**A crystal with a specified volume per atom from among crystals that contain tantalum**

To find a crystal among 10 crystals that contain tantalum with a volume per atom of 15.40 Å³ (within 0.20 Å³), candidates were calculated one after another at the PET-OMAD-S level using UPET. The mean atomic mass of each candidate, which was already known, is listed in the following table.

| candidate | mean atomic mass (u) |
|---|---|
| TiTaC (P3m1) | 80 |
| Ta2Ag (Fmmm) | 157 |
| TiTaNbCN2 (P1) | 60 |
| Ta2MoCN2 (Amm2) | 83 |
| NaLiTa2O6 (R3) | 49 |
| Zr2Ta3Si2C3 (R3m) | 82 |
| TaV (P2_1/m) | 116 |
| TaNbIn2Fe4 (R-3m) | 91 |
| Zr2TaC2N (P-3m1) | 67 |
| TaPtRu2 (Heusler) | 145 |

Since earlier results for crystals that contain tantalum show that a higher mean atomic mass mostly goes with a larger volume per atom, the candidates are chosen with this in mind.

The search starts with TiTaC, which yields a volume per atom of 13.19 Å³. The value lies below the target, and the next candidate, TaV, has a higher mean atomic mass of 116 u. It yields 15.42 Å³. TaV reaches 15.42 Å³ and thus meets the target, after a total of two runs.